### Target mean nearest-neighbour distance for BeBr2 (Ibam): scan of share of Br replaced by I

Which share of Br replaced by I gives BeBr2 (Ibam) a mean nearest-neighbour distance of 2.19 Å within 0.01 Å? Runs with PBE+D3(BJ) in VASP 6.6.1 answer this. Only the settings 0, 25, 62.5, 75 and 100 % are available for runs.

Run 1 at 100 %: 2.41 Å. 75 % is tried next, as the first run, made at the outermost setting, came out too high and left settings on one side only. Result: 2.30 Å.

The last two runs, joined by a straight line, put the target near 50 %. At 62.5 %, the closest setting available: 2.28 Å. A straight line through the last two results points to about 6 %. The nearest setting, 0 %, gives 2.19 Å. That matches 2.19 Å within tolerance, and the search stops here, after four runs.

All runs, in the order made:

\begin{tabular}{lr}
\hline
share replaced (\%) & mean nearest-neighbour distance (Å) \\
\hline
100 & 2.41 \\
75 & 2.30 \\
62.5 & 2.28 \\
0 & 2.19 \\
\hline
\end{tabular}